Finding the biaxial strain in the (111) plane that gives AlAs (zinc blende) a target minimum direct gap

This search looks for the biaxial strain in the (111) plane at which AlAs (zinc blende) reaches a minimum direct gap of 1.77 eV, within 0.01 eV. I ran the calculations with PBEsol in Quantum ESPRESSO 7.5. Only the settings -1, -0.5, 0, +0.5 and +1 % are open to me for calculations.

At 0 %, the first result was 1.87 eV. The value is above the target. To find the direction, I tried −1 %, which gave 1.92 eV. The last step went the wrong way, so I ran +0.5 %, on the other side. It gave 1.77 eV. The result lies within the tolerance of the target, so no further runs are needed.